The question here is at which strain along [110] under uniaxial stress the mean nearest-neighbour distance of CaY (CsCl type) reaches 3.5762 Å, within 0.0010 Å. It is answered with PBE calculations in GPAW. For this question the available runs cover -3, -2, -1 and 0 % only.

Starting at 0 %, the calculation gives 3.5926 Å.

The value so far is too high, and since stretching a crystal usually moves its atoms apart, the next setting to try is -2 %, which gives 3.5756 Å. The value is close enough to the target of 3.5762 Å, which ends the search after two runs.